Calculations with PBEsol in VASP are used to find the pressure at which the lattice parameter a of ScB2 (P6/mmm) matches 3.13 Å, with a tolerance of 0.01 Å. Runs were possible at 0, 5, 10, 15 and 20 GPa only, and the discussion below is confined to these settings.

A first run is made at 10 GPa, yielding 3.09 Å. At 0 GPa, the calculation gives 3.13 Å. This setting was selected because the preceding value was too low and because pressure usually shortens the lattice parameters. The result agrees with the target of 3.13 Å to within the tolerance, so no further runs are required.